**Finding the thickness of a hydrogen-capped film with (110) faces for a target band gap in GeSn (zinc blende)**

At which thickness of a hydrogen-capped film with (110) faces does the band gap of GeSn (zinc blende) come to 0.444 eV? The answer is found by calculations with RPBE in SIESTA. A deviation of up to 0.060 eV is accepted. PBE was used for an earlier relaxation of the crystal structures. The available settings are limited to 4.4, 6.6, 8.8 and 11 Å.

A first calculation is made at 4.4 Å. It returns 1.641 eV. An extreme setting was used first. Its result is too high. This leaves the settings on one side only. The workflow selects 6.6 Å from them and obtains 1.092 eV.

The change moved the value toward the target without reaching it. The next run continues in the same direction, at 11 Å. It gives 0.457 eV. This value, 0.457 eV at 11 Å, lies within the tolerance. The search is complete after three runs.